Which of the crystals of space group P-3m1 has the required Debye temperature

The task is to find which of 8 crystals of space group P-3m1 has a Debye temperature of 444.00 K, within 20.00 K. The Debye temperature is computed with PET-OMat-S in UPET, one candidate at a time.

From earlier calculations, the mean nearest-neighbour distance of each candidate is already known:

```
candidate   mean nearest-neighbour distance (Å)
CoNi2                                     2.471
NiAgSb2                                   2.679
HfTiVN3                                   2.144
SnPb2Te2Se                                3.166
TiMoN2                                    2.148
TiCrAlC                                   2.195
Sc5RuN6                                   2.225
Cu2AuBi3                                  2.752
```

In earlier results for crystals of space group P-3m1, candidates with a larger mean nearest-neighbour distance mostly showed a lower Debye temperature. That trend guides the selection here.

The calculation for TiMoN2, our first candidate, returns 773.99 K.

To bring the value down toward the target, we try a larger mean nearest-neighbour distance. NiAgSb2, at 2.679 Å, gives 226.99 K.

According to a straight line through the two most recent results, the target corresponds to a mean nearest-neighbour distance of about 2.468 Å. The candidate closest to this value is CoNi2, with 2.471 Å, and it produces 494.44 K.

The search ends without a result. Its guiding rule points to a mean nearest-neighbour distance in the range 2.471 Å to 2.679 Å, but the list of untried candidates contains nothing in that range. For reference, the closest value obtained was 494.44 K, for CoNi2.